Target: a mean nearest-neighbour distance of 2.6145 Å ± 0.0020 Å for Sn4SeS7 (Cm), by adjusting the biaxial strain in the (100) plane. Calculations: SevenNet-l3i5+D3(BJ), SevenNet. Runs are restricted to -3, -1.5, 0, +1.5 and +3 %, and no other settings can be requested.

A first run at −3 % yields 2.5640 Å. The value so far is too low. Since stretching a crystal usually moves its atoms apart, the next setting is −1.5 %, which gives 2.5760 Å. The last two runs, joined by a straight line, point to about +3.3 %. The closest setting we can use is +3 %, giving 2.6131 Å. This meets the target of 2.6145 Å within tolerance, and the search ends after three runs in total.